Setting the volume per atom of ZnCdO2 (I4_1/amd) through adjustment of the pressure

Using UPET with PET-MAD-S 1.6, a series of runs is made to locate the pressure at which the volume per atom of ZnCdO2 (I4_1/amd) matches 11.1 Å³ to within 0.1 Å³. It should be borne in mind that the workflow permits runs at 0, 2.5, 5 and 10 GPa alone.

At 10 GPa, the starting point, the result is 10.8 Å³. The value so far is too low. Since pressure lowers the volume per atom, the next setting lies on the side this indicates, and 5 GPa gives 11.1 Å³. The target is reached to within tolerance, and the search ends.